Adjusting pressure to reach a target lattice parameter c in SiGe2 (C2/m)

At which pressure does SiGe2 (C2/m) have a lattice parameter c of 5.53 Å, to within 0.01 Å? Calculations with Tersoff in LAMMPS are used to answer this. For now, the runs are limited to the settings 0, 2, 4 and 8 GPa.

At 8 GPa, the first result is 5.42 Å.
So far the result is too low. It is known that pressure usually shortens the lattice parameters. Following this, the search moves to 2 GPa and obtains 5.53 Å.
This lies within the tolerance, so the search ends here.